**Adjustment of share of P replaced by N to reach a target estimated Vickers hardness in In4AsP3 (P-43m)**

The search concerns In4AsP3 (P-43m) and asks which share of P replaced by N brings its estimated Vickers hardness to 4.30 GPa, within 0.07 GPa. The answer is obtained from PET-MAD-S 1.6 calculations in UPET 0.3.1. Calculations are available only at 0, 33.3, 66.7 and 100 %.

At 100 %, the starting point, the calculation gives 6.25 GPa. A value that is too high at the very edge of the range leaves only one direction open. Accordingly, 33.3 % is tried next, with a result of 4.43 GPa. Since the previous step went the right way but fell short, the next setting lies further on, at 0 %. It gives 4.26 GPa. This satisfies the tolerance. The search therefore ends, having required three runs in total.